The task: find the biaxial strain in the (0001) plane at which Si4GeC5 (P3m1) has a volume per atom of 10.842 Å³, within 0.010 Å³. We use PBEsol in VASP for each run. Keep the available settings in mind. They are -0.5, 0, +0.5 and +1 %, and nothing in between.

The first try is at 0 %, and it gives 10.650 Å³.

The last value was too low. Since stretching a crystal usually gives it more volume, the right move is toward +1 %. The result there is 10.846 Å³. That is within the tolerance, so the search stops here.